### A search by Grüneisen parameter among crystals of the Cu3Au type that contain silver

Calculations with PBEsol in VASP, one candidate at a time, should find which of 12 crystals of the Cu3Au type that contain silver has a Grüneisen parameter of 2.573 within 0.030. The following table collects the Debye temperature of the candidates, as earlier calculations give it.

```
candidate  elastic Debye temperature (K)
MgAg3                                257
Ag3Au                                218
AgMo3                                404
Al3Ag                                293
AgPd3                                300
Ag3Sn                                207
AgRh3                                388
InAg3                                209
AgAu3                                175
Ag3Pb                                166
AgPt3                                270
Li3Ag                                256
```

Among crystals of the Cu3Au type that contain silver, a higher Debye temperature mostly goes with a smaller Grüneisen parameter, as earlier results show. The search uses this to choose its candidates.

1. The search starts with MgAg3, whose Grüneisen parameter comes out as 2.226.
2. Too low, so we pick a crystal with a lower Debye temperature, namely InAg3 at 209 K. It yields 2.709.
3. From a straight line through the last two results, the target corresponds to a Debye temperature of about 223 K. Of the crystals left, Ag3Au (218 K) fits best and returns 2.560.

The crystal thus fulfils the condition, and the search ends after three runs.